### Share of Cl replaced by I as a route to a target formation energy in Rb2CdCl4 (I4/mmm)

The aim is to find the share of Cl replaced by I at which Rb2CdCl4 (I4/mmm) has a formation energy of -1.726 eV/atom, within 0.008 eV/atom. Each run is a PET-MAD-S 1.6 calculation in UPET 0.3.1. The available settings are 0, 25, 50, 75 and 100 %, and no others can be run.

Starting at 0 %, the calculation gives -1.907 eV/atom. The result of the first run, taken at an end of the available settings, is too low. This leaves the settings on one side only. With 25 %, the calculation gives -1.726 eV/atom. This is within the tolerance. The search is complete.